The question is at which thickness of a film with (110) faces the density of states near the Fermi level of TaNi2 (I4/mmm) reaches 0.677 states/eV per atom, within 0.006 states/eV per atom. I answer it with PBE calculations in GPAW. My calculations are restricted to the settings 4.5, 6.7, 9 and 11.2 Å, so I cannot evaluate any value in between.

The first run, at 4.5 Å, gives 0.695 states/eV per atom.

I began at the extreme setting of the range. That result was above the target, which leaves only the settings on one side. With 9 Å I get 0.626 states/eV per atom.

With the target between the values at 4.5 Å and 9 Å, the next run is at 6.7 Å. It yields 0.674 states/eV per atom.

The result lies within the tolerance. I end the search after three runs.